Crystals of space group F-43m that contain copper screened for maximum zone-centre phonon frequency without LO shift

We look for a maximum zone-centre phonon frequency without LO shift of 313 cm⁻¹, within 8 cm⁻¹, among 12 crystals of space group F-43m that contain copper. Each candidate gets its own PET-MAD-S 1.6 calculation in UPET 0.3.1. For each candidate, the mean nearest-neighbour distance is known from earlier calculations. The table shows these values.

| candidate | mean nearest-neighbour distance (Å) |
|---|---|
| Cu2AuBi | 2.855 |
| Cu2AgPb | 2.802 |
| InCu2Au | 2.725 |
| AlNiCu2 | 2.471 |
| Cu4AgSn | 2.610 |
| Cu2AgSn | 2.739 |
| InCu4Sn | 2.655 |
| AlCu2Ag | 2.603 |
| Cu2AgSb | 2.786 |
| Mg2CuSn | 2.909 |
| Cu4PdSn | 2.572 |
| Sc2CuSn | 2.931 |

We rely on a trend seen in crystals of space group F-43m that contain copper. There, the maximum zone-centre phonon frequency without LO shift is mostly lower when the mean nearest-neighbour distance is larger. The trend applies only to crystals of space group F-43m that contain copper. For the first candidate, Sc2CuSn, the maximum zone-centre phonon frequency without LO shift is 211 cm⁻¹. The value falls short. A smaller mean nearest-neighbour distance should help, so Cu2AgSn (2.739 Å) is next. It gives 158 cm⁻¹. Cu2AgSn does not follow the rule of thumb. Its result lies further from the target. The mean nearest-neighbour distance is clearly not the only factor, and the search goes on. Since the result is too low, the next choice is AlNiCu2, with a smaller mean nearest-neighbour distance of 2.471 Å. The calculation gives 317 cm⁻¹. Its result lies within the tolerance of the target value, 313 cm⁻¹. This crystal is the one sought.